### Matching a target band gap within a set of films that contain barium

Target: a band gap of 3.963 eV, within 0.200 eV, among 15 films that contain barium. Each candidate is calculated in turn with PBEsol in VASP. Earlier calculations give the following values of mean nearest-neighbour distance for the candidates.

| candidate | crystal structure | film | mean nearest-neighbour distance (Å) |
|---|---|---|---|
| BaMgC2O6(11-20) | R-3m | 5.0 Å | 1.493 |
| BaPdAs(11-20) | P-6m2 | 6.5 Å | 2.721 |
| BaSnS2(010) | P2_1/c | 12.0 Å | 2.684 |
| Ba2BiSb2(001) | Immm | 5.0 Å | 3.306 |
| BaTaS3(10-10) | P6_3/mmc | 17.7 Å | 2.630 |
| Ba3Cl5F(10-10) | – | 14 Å, F at the surface | 2.954 |
| BaTeO3(001) | P2_1/m | 13.5 Å | 2.054 |
| BaZnAsF(100) | P4/nmm | 4.2 Å | 2.484 |
| BaHfS3(11-20) | P3m1 | 8.9 Å | 2.539 |
| BaSrHgAs2(11-20) | P3m1 | 4.6 Å | 2.791 |
| BaCuO2(001) | Cmcm | 6.0 Å | 2.046 |
| BaMg2Tl(110) | Heusler | 8.1 Å | 3.247 |
| BaSn3(0001) | P6_3/mmc | 8.1 Å | 3.179 |
| BaSeO3(010) | P2_1/m | 11.3 Å | 1.899 |
| Ba2Bi3(010) | Immm | 11.7 Å | 3.291 |

Earlier results for films that contain barium show that those with a larger mean nearest-neighbour distance mostly have a smaller band gap. This was used to guide the choice.

The search starts with BaSn3(0001), for which a band gap of 0.000 eV is obtained.

The value lies below the target. A smaller mean nearest-neighbour distance is therefore sought, and BaSeO3(010), at 1.899 Å, gives 3.450 eV.

A linear estimate from the last two results places the target near a mean nearest-neighbour distance of 1.709 Å. The closest remaining candidate, BaMgC2O6(11-20) at 1.493 Å, gives 4.075 eV.

With this, a crystal matching the target of 3.963 eV is identified. The search ends here.